The following question is considered: which of 8 crystals with the rock-salt structure has a maximum zone-centre phonon frequency without LO shift of 293.99 cm⁻¹, within 7.00 cm⁻¹? The maximum zone-centre phonon frequency without LO shift is obtained with PBEsol in the unnamed code, one candidate after another.

From earlier calculations, the bulk modulus is known for each of the candidates. The table below gives these values.

```
candidate  bulk modulus (GPa)
InAs                    71.74
NbC                    321.74
LaP                     77.76
YP                      91.76
ScSb                    72.43
CdS                     84.13
YS                     103.94
ScP                    104.42
```

In earlier results for crystals with the rock-salt structure, the maximum zone-centre phonon frequency without LO shift mostly rises with the bulk modulus, a higher bulk modulus going with a higher maximum zone-centre phonon frequency without LO shift. This trend guides the selection.

For the first candidate, NbC, the calculation gives 541.49 cm⁻¹. The value is too high. The next candidate is therefore ScP, whose bulk modulus is lower, at 104.42 GPa, and for which 322.10 cm⁻¹ is obtained. A linear estimate from the last two results puts the target at a bulk modulus of about 76.58 GPa. The closest remaining candidate is LaP (77.76 GPa), for which 167.71 cm⁻¹ is obtained. If the last two results are joined by a straight line, the target corresponds to a bulk modulus of about 99.57 GPa. Among the remaining crystals, YS, at 103.94 GPa, lies nearest. It yields 298.88 cm⁻¹. Since this value lies within the tolerance, the crystal is identified as the one that was sought, four runs having been made in all.